# Search for a wanted effective hole mass among crystals of space group R3m

Out of 9 crystals of space group R3m, one with an effective hole mass of 1.74 mₑ is wanted, within 0.01 mₑ. The effective hole mass of each candidate is calculated separately, with PBEsol in VASP 6.6.1. From earlier calculations, the minimum direct gap is already known for each candidate. The values are as follows.

| candidate | minimum direct gap (eV) |
|---|---|
| CdPb4Te4S | 0.57 |
| Zn4HgSeS4 | 0.87 |
| CaPCN | 1.75 |
| MgZn3Se4 | 1.38 |
| Mg2ZnCd2Te5 | 1.03 |
| LiBiTe2 | 1.16 |
| Hf4NiPt3Ge4 | 1.31 |
| Cs2TeBr3Cl3 | 2.48 |
| Be2Cd5S7 | 1.29 |

Since earlier results for crystals of space group R3m mostly pair a larger minimum direct gap with a larger effective hole mass, the minimum direct gap of each candidate serves as a guide to its effective hole mass. The search begins with MgZn3Se4. Its effective hole mass is 0.27 mₑ. This is too low, so the next candidate has a larger minimum direct gap: Cs2TeBr3Cl3, whose minimum direct gap is 2.48 eV. It gives 1.74 mₑ. The result lies within the tolerance, which makes this the crystal the search set out to find.